Target: an ionisation energy of 5.8 eV, within 0.1 eV. Candidates: 8 films that contain carbon. Each is calculated with LDA in Quantum ESPRESSO 7.5, one at a time. All structures had first been relaxed using r2SCAN. Earlier calculations provide the band gap for all candidates. They are listed here.

```
candidate	crystal structure	film	band gap (eV)
SiC(100)	C2/m	19.9 Å	0.5
Si6GeC(11-20)	R3m	3.7 Å	0.6
LiHC2O2(010)	P-1	14.1 Å	2.9
Al2CO(11-20)	P-6m2	8.6 Å	2.3
CsCN(010)	Amm2	8.6 Å	4.3
SnC(110)	zinc blende	8.9 Å, H-capped	1.7
K2PtC2(11-20)	P-3m1	10.2 Å	0.6
CsCSN(100)	Pnma	15.9 Å	4.0
```

The choice is guided by earlier results for films that contain carbon. In these, the ionisation energy is mostly higher where the band gap is larger.

1. The first candidate is K2PtC2(11-20). Its ionisation energy comes out at 2.6 eV.
2. To bring the value up, a crystal with a larger band gap is chosen. This is CsCN(010) (4.3 eV), which gives 5.9 eV.

This crystal matches the target. No further candidates are needed.